Our target is a mean nearest-neighbour distance of 2.476 Å for AlAs (wurtzite), with a tolerance of 0.001 Å. The quantity to vary is the shear strain between [0001] and [11-20]. Calculations are done with PET-OMat-S in UPET. Runs are possible only at the settings 0, +1.5, +3 and +4.5 %.

We begin at 0 %. The result is 2.480 Å. The first setting lies at the end of the range. Its value is too high. So the search continues on the one side that is left, with +1.5 %. This gives 2.476 Å. The result agrees with the target 2.476 Å within the tolerance. We stop after two runs.